We look for a mean nearest-neighbour distance of 2.095 Å, within 0.020 Å, among 11 crystals that contain carbon. One crystal is calculated at a time. The method is MEAM, and the program is LAMMPS.

Below is the mean atomic mass of each candidate, known before the search.

```
candidate    structure  mean atomic mass (u)
NbC          rock salt                 52.46
Si7C                R3                 26.08
SiC        zinc blende                 20.05
Si5C              Imm2                 25.41
Si2C              P3m1                 22.73
NbC           P6_3/mmc                 52.46
Si3C              P3m1                 24.07
Si7C              Amm2                 26.08
SiC               Pmm2                 20.05
Si3C             P-4m2                 24.07
Nb4C3              R3m                 58.24
```

Earlier results for crystals that contain carbon show a trend. Those with a higher mean atomic mass mostly have a larger mean nearest-neighbour distance. This trend guides the choice of candidates.

1. The search starts with NbC (P6_3/mmc). The result is 2.283 Å.
2. The last result is too high. A lower mean atomic mass should help, so Si7C (R3) (26.08 u) is calculated. It gives 2.086 Å.

This crystal meets the target. No further candidates were checked.